This search covers 10 crystals of three elements. It seeks an exciton binding energy of 1.671 eV (tolerance 0.070 eV) and calculates it with G0W0+BSE in VASP for one candidate at a time. The structures used here were relaxed with HSE06 in advance.

The table lists the energy of the first bright exciton of every candidate, taken from earlier calculations.

```
candidate         structure  first bright exciton (eV)
NaCdF3     cubic perovskite                        6.2
GeCO4                   I-4                        7.5
TiSiO4                F-43m                        5.7
Li2SiF6                P321                       11.7
NbTlF8                 Amm2                        3.5
ScBN2                   R3m                        3.6
ScAgO2                 R-3m                        3.8
KNbO3                  P4mm                        3.3
GeSnO4                  I-4                        5.2
NbInO4                 P2/c                        4.8
```

The choice is guided by earlier results for crystals of three elements: where the energy of the first bright exciton is higher, the exciton binding energy is mostly larger as well.

ScAgO2 is run first and yields 0.355 eV.

That is too low, so a crystal with a higher energy of the first bright exciton is next: GeCO4, at 7.5 eV. It gives 1.643 eV.

This is the crystal the search was for, and no further candidate is checked.